For Mo3Se5S (single layer), the biaxial strain in its plane is sought at which the band gap equals 1.626 eV, within 0.020 eV. Calculations with r2SCAN+rVV10, carried out in VASP, provide the answer. All structures used here were first relaxed with PBE. Calculations can be performed only at the following settings: -0.75, 0, +0.75 and +1.5 %.

At 0 %, the starting point, the result is 1.591 eV. As the result is too low and its dependence on the setting is not yet known, a second run is carried out at +1.5 %. The value obtained is 1.442 eV. The preceding step led away from the target. At −0.75 %, on the other side, the value obtained is 1.671 eV. The target of 1.626 eV lies between the results for the neighbouring settings −0.75 % and 0 %, but neither result is within the tolerance. The closer of the two is 0 %, with 1.591 eV. A straight line between the two results reaches the target at about −0.33 %.